The goal is a maximum zone-centre phonon frequency without LO shift of 454.3 cm⁻¹ for MoS2 (single layer), give or take 1.0 cm⁻¹. The question is what biaxial strain in its plane gets there. We use PET-OMat-S calculations in UPET to find out. Runs were possible at a fixed set of settings only. These were -2.4, -1.2, 0, +1.2 and +2.4 %.

The first run is at 0 %. It gives 460.4 cm⁻¹. That is too high. One run does not show which way to go, so we try +2.4 %. It gives 448.7 cm⁻¹. Fitting a straight line to the last two runs gives about +1.3 %. So the next run is at +1.2 %. It gives 454.8 cm⁻¹. The value is within the tolerance. No further runs are needed.